## Screening crystals of space group I-4m2 that contain oxygen by band gap

Our search covers 9 crystals of space group I-4m2 that contain oxygen. The target is a band gap of 1.0 eV with a tolerance of 0.1 eV. Each step is one calculation with PW91 in SIESTA. Before we begin, it helps to see what is known. Earlier calculations give the following volumes per atom for the candidates.

| candidate | volume per atom (Å³) |
|---|---|
| LiCr4SbO8 | 11.364 |
| MnCoCu2O4 | 9.901 |
| VAlO4 | 10.427 |
| ZrTiO4 | 13.159 |
| TiSiO4 | 10.359 |
| LiCr4AsO8 | 10.863 |
| Li2NiAuO4 | 9.991 |
| LiCr4BiO8 | 11.613 |
| Li2MnCoO4 | 8.501 |

In earlier results for crystals of space group I-4m2 that contain oxygen, crystals with a larger volume per atom mostly show a larger band gap. The choice of candidate follows this trend.

We start the search with LiCr4BiO8 and obtain 1.3 eV. The value is above the target. We therefore choose LiCr4SbO8, which has a smaller volume per atom of 11.364 Å³, and obtain 1.0 eV. That is close enough to 1.0 eV, and the search ends with this crystal.